Question: at which share of Ti replaced by Ge does the density of TiO2 (P6_3/mmc) reach 2.017 g/cm³, within 0.040 g/cm³? Answered by calculations with WC in SIESTA 5.4.2. Runs can be made only at 0, 25, 50, 75 and 100 %.

First run, at 50 %: 2.225 g/cm³. Above the target, with no direction known from a single run. Run 2, at 100 %: 2.685 g/cm³. Estimate (straight line, last two runs): 27 %. Available setting closest to it: 25 %, with 2.020 g/cm³. The target is 2.017 g/cm³, and this result is within the tolerance. Total: three runs.

The runs, in order of execution:

```
share replaced (%)  density (g/cm³)
50                            2.225
100                           2.685
25                            2.020
```